**Search over biaxial strain in the (10-10) plane for a target mean nearest-neighbour distance in Mg2TiSiO6 (R3)**

Goal: a mean nearest-neighbour distance of 1.860 Å (within 0.001 Å) for Mg2TiSiO6 (R3), reached by changing the biaxial strain in the (10-10) plane. Calculations were done with PET-MAD-S 1.6 in UPET. Only the settings -1.6, -0.8, 0, +0.8 and +1.6 % were available for the runs.

The first run, at 0 %, gave 1.853 Å. Because stretching a crystal usually moves its atoms apart and the last result was too low, the next setting followed directly: +0.8 %. Its run gave 1.857 Å. Drawing a straight line through the last two results put the target near +1.40 %. The closest setting we could use was +1.6 %. It gave 1.860 Å. This was close enough to 1.860 Å, which ended the search after three runs.

For reference, all runs are given below in the order in which they were performed.

| strain (%) | mean nearest-neighbour distance (Å) |
|---|---|
| 0 | 1.853 |
| 0.8 | 1.857 |
| 1.6 | 1.860 |